The question addressed here is which biaxial strain in the (110) plane gives SrF2 (fluorite) a density of 4.315 g/cm³, to within 0.008 g/cm³. Runs are carried out with PBEsol in VASP 6.6.1. Runs may be carried out at -1.6, -0.8, 0, +0.8 and +1.6 %, and at no other settings.

A first calculation at 0 % returns 4.349 g/cm³.

It is known that stretching a crystal usually lowers its density. With the present value too high, the search therefore moves to +0.8 %, which returns 4.310 g/cm³. The target is reached to within tolerance, and the search ends.